The lattice parameter a of InAs (zinc blende) is to be brought to 5.809 Å, within 0.020 Å, by choosing the share of In replaced by Ga. Each run is a PBEsol calculation in CP2K 2026.2. Restrict the search to 0, 25, 50, 75 and 100 %, since these are the only settings at which runs can be carried out.

A first calculation at 100 % yields 5.705 Å. Since the first run was already at an end of the range and came out too low, all remaining settings lie on one side. 75 % is next and gives 5.820 Å. That is close enough to the target, so we stop here. Interpolation between the runs puts the exact value of 5.809 Å at about 77.4 %.